Target: a density of 5.620 g/cm³ (tolerance 0.009 g/cm³) for BaNaBi (P-62m), adjusted through the biaxial strain in the (0001) plane. Method: PBEsol, GPAW. Calculations are available only at 0, +0.75, +1.5 and +2.25 %.

At 0 %, the first calculation yields 5.682 g/cm³. The value obtained so far is too high, and stretching a crystal usually lowers its density. The search therefore moved to +0.75 %, where the result is 5.625 g/cm³. With this result inside the tolerance, the search is complete. It required two runs.